We searched for the biaxial strain in the (001) plane that gave Ta3AgPtW3 (Pmmm) a density of 18.02 g/cm³, within 0.02 g/cm³. The calculations used PBEsol in the unnamed plane-wave code. The available settings were -2.25, -1.5, -0.75 and 0 %. No others could be used.

A first run at 0 % came out at 17.76 g/cm³. Stretching a crystal usually lowers its density. The value so far was too low, so this fixed the side to search. We ran -0.75 % and obtained 17.89 g/cm³. From the last two runs, a straight line gave about -1.50 %. We took -1.5 %, the closest available. It gave 18.02 g/cm³. This lay within the tolerance of the target, so we stopped.